Search over biaxial strain in the (11-20) plane for a set strain normal to the plane in MgGeO3 (R32)

This entry looks for the biaxial strain in the (11-20) plane at which MgGeO3 (R32) has a strain normal to the plane of 0.6 %, within 0.1 %. The runs use PBE in VASP. Calculations can be run at -1.6, -0.8, +0.8 and +1.6 % and at no other settings.

First run: 1.1 % at -1.6 %. The value so far is too high. It is known that a crystal that is stretched in a plane usually gets thinner across it. The next setting is therefore -0.8 %. It gives 0.6 %. The search ends here, after two runs. The result is within the tolerance.